The question is at which biaxial strain in the (001) plane the band gap of HgBr2 (P4_2/nmc) reaches 2.442 eV, within 0.004 eV. I answered it with G0W0@PBE calculations in ABINIT. The crystal structures were relaxed beforehand with a different method, r2SCAN+D3(BJ). For reference, the setup only allows runs at -3, -2, -1 and 0 %.

The first setting tried is 0 %, which gives 2.381 eV. Since the first run used an extreme setting and its value was too low, the search can only move one way from there. The next run, with −2 %, gave 2.444 eV. This one is inside the tolerance, which ends the search. Interpolated between the runs, the setting for exactly 2.442 eV is about −1.94 %.